We require a crystal, from 11 crystals that contain calcium, whose formation energy is −2.9058 eV/atom (tolerance 0.1000 eV/atom). Each candidate is calculated in turn with Quantum ESPRESSO at the PBEsol level.

Values of volume per atom from earlier calculations are available for all candidates and are given here.

```
candidate,volume per atom (Å³)
Ca2TiNbO6 (Pmm2),12.14
CaLi2 (I4/mmm),27.11
CaLiP (P-62m),18.82
Ca2AgSb (Heusler),25.62
BaCaCu4O4 (I-4m2),14.69
Ca2SiO4 (P6_3mc),13.68
CaLaScO4 (I4mm),14.37
SrCa6Pb (P4/mmm),37.16
CaCd9Co2 (P6/mmm),19.72
BaCaHf2O6 (Pmm2),14.05
Ca3SnO (Pm-3m),21.75
```

In crystals that contain calcium, earlier calculations show the formation energy tending to be higher when the volume per atom is larger. Candidates are chosen with this in mind. CaCd9Co2 was calculated first and gives 0.0752 eV/atom. Being too high, this points towards a smaller volume per atom. The candidate Ca2TiNbO6, with a volume per atom of 12.14 Å³, gives −3.0431 eV/atom. The straight line through the two latest results meets the target at a volume per atom of about 12.47 Å³. Among the remaining crystals Ca2SiO4, with 13.68 Å³, is closest, and its result is −2.9350 eV/atom. The result lies within tolerance of the target of −2.9058 eV/atom, so the search closes with this crystal.